### LiTaO3 (C2/c) and biaxial strain in the (100) plane: a step-by-step search for a wanted minimum direct gap

This search asks which biaxial strain in the (100) plane gives LiTaO3 (C2/c) a minimum direct gap of 6.773 eV, with a tolerance of 0.005 eV. The answer comes from a series of calculations with PBE0@PBE in GPAW. Before these calculations, the crystal structures had already been relaxed with a different method, PBE. Only -3, -2, -1 and 0 % are available as settings for the runs, and any answer must be chosen from among them.

Our first calculation, at 0 %, yields 6.808 eV. Since the first run sat at the edge of the available settings and its value was too high, all remaining candidates lie on one side. Of these, -1 % comes next, and it gives 6.776 eV. This is close enough to 6.773 eV to count as a match, so no further runs are needed. In total we made two runs.